### Finding the thickness of a film with (010) faces that gives ZnCd3Se4 (Cm) a chosen electron affinity

We look for the thickness of a film with (010) faces at which ZnCd3Se4 (Cm) has an electron affinity of 4.05 eV, within 0.03 eV, using rSCAN in VASP 6.6.1. We took the structures as relaxed with PBEsol and did not relax them again. Keep in mind that runs can be done only at 4.2, 6.3, 8.4 and 10.5 Å.

At 10.5 Å, the first result is 4.15 eV.

Starting from an extreme setting gave a value that is too high. That leaves settings on one side only, and the next run, with 6.3 Å, gives 3.89 eV.

With the target between the results at 6.3 Å and 10.5 Å, we choose 8.4 Å next and obtain 4.07 eV.

This result is close enough to 4.05 eV, so we stop here.